Matching a required gap between filled and empty levels of AlGaO3 (Cm) through the share of O replaced by P

For AlGaO3 (Cm), the share of O replaced by P was varied to bring the gap between filled and empty levels to -0.07 eV, within 0.20 eV. Each run was a PBEsol calculation in VASP 6.6.1. We were able to run the calculations at 0, 5.56, 8.33 and 16.67 % and at no other settings.

The first run, at 8.33 %, gave 0.43 eV.

The value was above the target. Since one run could not show the direction, a second run was made at 16.67 %, which gave 0.00 eV. The result was within the tolerance, and the search ended here after two runs.